Target: a transverse speed of sound of 2.552 km/s (tolerance 0.009 km/s) for NdS (rock salt), adjusted through the share of Nd replaced by La. Method: MACE-MPA-0, MACE 0.3.16. The computed settings are restricted to 0, 25, 50 and 100 %.

Starting at 50 %, the calculation gives 2.591 km/s. The result lies above the target. A second run at 100 %, needed to establish the direction, gives 2.652 km/s. Drawing a straight line through the last two points places the target at about 18 %. The run at 25 %, the nearest available setting, gives 2.546 km/s. With 2.546 km/s at 25 %, the target of 2.552 km/s is reached. The search took three runs.